Our target is a minimum direct gap of 3.66 eV for BiSBr (Pnma), within 0.01 eV, and the setting to vary is the biaxial strain in the (010) plane. Each run is a GLLB-SC calculation in GPAW 26.7.0. Each structure had first been relaxed with r2SCAN+D3(BJ), a separate method from that used for the calculations themselves. Only certain settings are open to the calculations here, namely 0, +1.2, +2.4 and +3.6 %.

A first calculation at 0 % comes out at 3.52 eV.

The search began at an extreme setting, and the result came out too low. That leaves settings on one side only. Trying +1.2 % next gives 3.59 eV.

On a straight line through the last two points, the target falls at about +2.4 %. The closest setting we can use is +2.4 %, and it yields 3.63 eV.

The linear estimate from the two latest runs is about +3.3 %. Running at +3.6 %, the nearest possible setting, gives 3.66 eV.

The result is within the tolerance, so the search finishes after four runs.